# Search among crystals of four elements for a specified mean nearest-neighbour distance

The aim was to find which of 16 crystals of four elements has a mean nearest-neighbour distance of 2.576 Å to within 0.050 Å. Candidates were calculated one after another with MACE at the MACE-MPA-0 level.

The mean atomic mass of each candidate, which is already known, is listed in the following table.

```
candidate          mean atomic mass (u)
Al2B4P5N (C222)                   22.17
LuTa2AlO8 (P2)                    57.65
SnBiPS6 (R3)                      61.22
ZrHfSn2O8 (P2)                    52.93
LaMnFeGe2 (I-4m2)                 78.99
LuYZr2O7 (Imma)                   50.76
Hf2GeSnO8 (Immm)                  56.36
SrHfCO (P3m1)                     73.53
Ba2Hf2S3O3 (Fmmm)                 77.58
CeGa2PbO6 (R32)                   58.28
ZnSiH2O4 (Pm)                     19.93
Zr3Ti3WN7 (Cm)                    49.94
ScGe3H3O6 (R3m)                   27.84
Nb3CoAgMo3 (R3)                   91.67
KLiTi4O8 (F-43m)                  26.11
NaLiMn2Te4 (Pm)                   81.28
```

For crystals of four elements, earlier results indicate that the mean nearest-neighbour distance is mostly larger when the mean atomic mass is higher. This relation was applied in selecting the candidates.

1. A value of 2.154 Å was obtained for the first candidate, SrHfCO.
2. A crystal with a higher mean atomic mass was required, since the result was too low. For Nb3CoAgMo3, with 91.67 u, the calculation yielded 2.532 Å.

This crystal matches the target of 2.576 Å within the tolerance and was accordingly taken as the result of the search.